**Finding the share of Hf replaced by Zr that gives Hf4Nb2C3N3 (Pm) a chosen formation energy**

For Hf4Nb2C3N3 (Pm) we are looking for the share of Hf replaced by Zr that gives a formation energy of -1.319 eV/atom, with a tolerance of 0.005 eV/atom. The calculations use PBE in CP2K. Keep in mind that runs are possible only at 0, 25, 50, 75 and 100 %, and at no other setting.

First we try 0 %. The result is -1.352 eV/atom. Since the first run sat at one end of the range and its value was already too low, there is only one direction left to go. So we move to 25 %, which gives -1.329 eV/atom.

We keep going in the same direction, to 50 %, since the last step didn't reach the target. The result is -1.305 eV/atom. We end up with 25 % and 50 %, two neighbouring settings whose results bracket -1.319 eV/atom without either falling within the tolerance. The closer one is 25 %, at -1.329 eV/atom. A straight line between them crosses the target at about 35 %.

Here are all the runs described above, in the order they were made.

| share replaced (%) | formation energy (eV/atom) |
|---|---|
| 0 | -1.352 |
| 25 | -1.329 |
| 50 | -1.305 |